To find the biaxial strain in the (11-20) plane at which Si5Ge6C (P3m1) attains a density of 4.18 g/cm³, within 0.01 g/cm³, we performed a series of PBEsol calculations with VASP. Since runs are possible only at -2.4, -1.6, -0.8 and 0 %, the answer is restricted to these values.

At 0 %, the initial run gives 4.12 g/cm³. It is known that stretching a crystal usually lowers its density. As the current result was too low, this pointed to -0.8 % as the next setting, and the run there gave 4.17 g/cm³. This value lies within the tolerance, so the search was complete after two runs.